This memo covers a search through 13 crystals that contain potassium for a maximum zone-centre phonon frequency without LO shift of 705.5 cm⁻¹, with a tolerance of 20.0 cm⁻¹. I run PBE calculations in the unnamed plane-wave code on one candidate at a time. The candidates and their bulk moduli, taken from earlier calculations, are listed below.

```
candidate,bulk modulus (GPa)
KSbS2 (R-3m),39.59
K2NaAlAs2 (Ibam),21.70
K2TaBiO6 (P4/mmm),113.34
KPd2As2 (P4/mmm),41.07
KLaHf2O6 (P4/mmm),161.67
KBa4P3O (I4/mcm),30.44
KHf2AlO6 (Fm-3m),147.83
KSn2BiO6 (Fm-3m),145.61
K2Li2GeSe4 (Fddd),23.34
K2TaAsO6 (Fm-3m),173.43
KAlF4 (I-4m2),17.65
K4ZnAsP (R3m),15.91
K2CaIN (P4/mmm),20.42
```

I picked the candidate using earlier results for crystals that contain potassium, where the maximum zone-centre phonon frequency without LO shift is mostly higher when the bulk modulus is higher. Starting with KBa4P3O, I obtain a maximum zone-centre phonon frequency without LO shift of 374.8 cm⁻¹. Since the result is below the target, I picked a crystal with a higher bulk modulus: K2TaBiO6, at 113.34 GPa. It gives 654.4 cm⁻¹. A straight line through the last two points gives a target bulk modulus of roughly 128.49 GPa. Among those left, KSn2BiO6 is closest at 145.61 GPa, and its result is 787.6 cm⁻¹. Result: no match. Based on the results so far and the search rule, the crystal I am looking for should have a bulk modulus between 113.34 GPa and 145.61 GPa, but none of the untried candidates falls in that range. The closest was K2TaBiO6, at 654.4 cm⁻¹. Total effort: three runs.